# Tuning the mean nearest-neighbour distance of GaAs (zinc blende) through the biaxial strain in the (001) plane

The aim is to find the biaxial strain in the (001) plane at which the mean nearest-neighbour distance of GaAs (zinc blende) equals 2.449 Å to within 0.001 Å. I use CHGNet 0.3.0+D3(BJ) calculations carried out with the chgnet package. For this question I was limited to 0, +1.5, +3 and +4.5 %.

I start at 0 % and obtain 2.441 Å. At this point my result was too low. It is known that stretching a crystal usually moves its atoms apart, so the next setting I chose was +3 %, and it yielded 2.449 Å. This matches the target of 2.449 Å within the tolerance, so I stopped the search after two runs.